This search determines the biaxial strain in the (110) plane that brings the mean nearest-neighbour distance of Pd (fcc) to 2.7198 Å (tolerance 0.0040 Å). Each run is an MEAM calculation in LAMMPS 22 Jul 2025. Runs are available only at -3, -2, -1 and 0 %.

The first run, at 0 %, gives 2.7500 Å. Because stretching a crystal usually moves its atoms apart, a value that is too high calls for a move toward -2 %. That run gives 2.6950 Å. A straight line through the last two runs reaches the target at about -1.1 %. The nearest available setting, -1 %, gives 2.7225 Å. The result matches the target of 2.7198 Å within the tolerance, so the search stops after three runs.